Calculations with r2SCAN+rVV10 in VASP 6.6.1 are used to find the biaxial strain in the (0001) plane that gives ZrSe2 (CdI2 type) a density of 5.13 g/cm³, with a tolerance of 0.01 g/cm³. Runs are available at 0, +1, +2 and +3 % and at no intermediate or further settings.

A first run at 0 % results in 5.37 g/cm³.

Because stretching a crystal usually lowers its density, a value that is too high indicates which side to search. The next setting was +2 %, and the result was 5.21 g/cm³.

A linear estimate based on the last two runs gives +3.0 %. This is rounded to the nearest available setting, +3 %, which gives 5.14 g/cm³.

Since this is close enough to 5.13 g/cm³, the search is complete.